This entry seeks the biaxial strain in the (0001) plane at which Se (P3_121) has a minimum direct gap of 1.46 eV. A deviation of 0.03 eV is accepted. The runs use HSE06@PBE in GPAW 26.7.0. The structures used here come from an earlier relaxation with PBE+D3(BJ). Runs are available only at the following settings: 0, +1.5, +3 and +4.5 %.

Starting at 0 % gives a value of 1.09 eV. The opening run used the extreme setting at one end. Its value lay below the target. The remaining candidates all lie on one side of it. Of these, +3 % comes next. It yields 1.45 eV. This lies within the tolerance, and the search ends.